Calculations in the unnamed code with HSE06 are used here. They should find the biaxial strain in the (111) plane at which NbRh3 (Cu3Au type) reaches a density of 12.080 g/cm³, within 0.030 g/cm³. Each run must use one of the listed settings. These are -3, -2, -1 and 0 %.

We start at 0 %. The result is 11.733 g/cm³. We know that stretching a crystal usually lowers its density. The current value is too low. This points to −2 % as the next setting. The result is 12.088 g/cm³. It meets the tolerance. In total the search took two runs. Exactly 12.080 g/cm³ lies at about −1.95 %, interpolated between runs.